## Searching among crystals that contain potassium for a crystal with a chosen bulk modulus

Calculations at the SevenNet-0 level in SevenNet are used here to find, one by one, which of 10 crystals that contain potassium has a bulk modulus of 27.05 GPa, within 5.00 GPa. Listed here is formation energy for the candidates, as found in earlier calculations.

```
candidate	formation energy (eV/atom)
CsKGeH6O6 (R3)	-1.36
KAlTe2 (P3m1)	-0.62
KCdF3 (cubic perovskite)	-2.42
K2NbSbO6 (Fm-3m)	-2.03
KYHf2O6 (P4/mmm)	-3.23
KSrTi2O6 (P4/mmm)	-2.74
KBiTe2 (R-3m)	-0.66
KScZr2O6 (Pmm2)	-3.02
K2ZrZnSe4 (F-43m)	-0.78
KNaGa2O4 (P-1)	-1.75
```

For crystals that contain potassium, earlier results indicate that bulk modulus mostly falls where formation energy is higher. The search uses this to pick candidates. The search begins with KSrTi2O6, which gives 160.47 GPa. Since the result is above the target, KBiTe2 is chosen next for its higher formation energy of -0.66 eV/atom. Its result is 24.46 GPa. With this result the crystal that was looked for has been found.